### Which of the films that contain germanium has the wanted ionisation energy?

The question here is which of 12 films that contain germanium reaches an ionisation energy of 4.297 eV, give or take 0.100 eV. We calculated the ionisation energy one candidate at a time, using PBE in GPAW 26.7.0.

For each candidate, the band gap is known from previous calculations:

```
candidate      crystal structure              film  band gap (eV)
Ge2N2O(110)                 Imm2            11.8 Å          1.701
GeSn(11-20)                 R-3m   4.4 Å, H-capped          1.376
GeSe2(100)                  Fdd2             9.8 Å          1.180
Ge3C(11-20)               P6_3mc             9.1 Å          0.210
CdGeAs2(110)               I-42d             4.3 Å          0.932
Si3GeC4(010)                  Cm             7.1 Å          0.337
Si3Ge(001)                  Cmcm   7.8 Å, H-capped          1.243
HfGeO4(100)                I-4m2             7.7 Å          2.503
Si2Ge(010)                  Imm2   5.9 Å, H-capped          1.518
Ge5Sn(100)                  C2/m  12.5 Å, H-capped          0.171
SiGeO4(110)               I4_1md             8.7 Å          2.787
Si6GeC(11-20)               P3m1             3.7 Å          0.765
```

Our choice was guided by earlier results for films that contain germanium, where those with a larger band gap mostly also have a higher ionisation energy.

First we calculated Si2Ge(010): 4.872 eV. This is higher than we want, so we went to GeSe2(100), whose band gap of 1.180 eV is smaller. We get 5.453 eV. For GeSe2(100), the result moved away from the target, against the rule of thumb, so the band gap is not all that counts. We carried on with the search. I need a lower value, so I go to a crystal with a smaller band gap. For Si3GeC4(010), with 0.337 eV, I get 4.972 eV. Since this is too high, the next candidate should have a smaller band gap. We chose Ge5Sn(100) (0.171 eV) and got 4.272 eV. This crystal fits the target of 4.297 eV, and the search ends after four runs.